Searching crystals that contain gallium for a target band gap

Question: which of 13 crystals that contain gallium reaches a band gap of 3.3 eV, within 0.2 eV? Candidates are taken one by one and calculated with HSE06 in VASP 6.6.1. The crystal structures were relaxed beforehand with PBEsol, a different method from the one used for these values. For every candidate the mean atomic mass is known in advance. It is given in the table below.

| candidate | mean atomic mass (u) |
|---|---|
| Cs2LiGaCl6 (Fm-3m) | 56 |
| Al3GaSb3P (Cm) | 68 |
| GaIn4Sb5 (I-4) | 114 |
| Ga2In2Bi3P (Pmm2) | 128 |
| Sc2Al3Ga2N7 (Cm) | 29 |
| Ga2InSb3 (P3m1) | 103 |
| GaAgTe2 (P3m1) | 108 |
| AlGaIn4P6 (Cm) | 62 |
| AlGa2BP4 (Cm) | 38 |
| Ga2InAs3 (P3m1) | 80 |
| YAlGaBiO6 (R3) | 49 |
| Ga2In4Sb3As3 (P3m1) | 99 |
| Al4GaInAs6 (P3m1) | 62 |

In previous results for crystals that contain gallium, the band gap is mostly smaller when the mean atomic mass is higher. That trend guides which candidate to try.

First calculated: Al3GaSb3P, giving 1.1 eV. The result is too low. We move to a crystal with a lower mean atomic mass, AlGa2BP4 (38 u), which gives 1.6 eV. Too low, so a lower mean atomic mass is wanted next. Sc2Al3Ga2N7, with 29 u, gives 3.4 eV. That matches the target 3.3 eV within the tolerance, and the search ends after three runs.